We looked for the biaxial strain in its plane that brings the band gap of ScBi2SbTe4Se2 (single layer) to 1.50 eV (tolerance 0.01 eV), calculating with GLLB-SC in GPAW 26.7.0. Relaxation of the structures had been done with PBE ahead of these runs. We can carry out calculations at 0, +1.5, +3 and +6 %, and at no other settings.

Starting at 0 %, we obtain 1.59 eV. Starting from an extreme setting gave a value above the target. That leaves only the settings on one side, and +1.5 % comes next, at 1.56 eV.

The change was in the right direction but too small, so the next run is at +6 %, giving 1.44 eV. The last two points, joined by a straight line, meet the target at about +3.8 %. We used +3 %, the nearest setting, which gives 1.50 eV. That meets the tolerance, and the search finishes after four runs.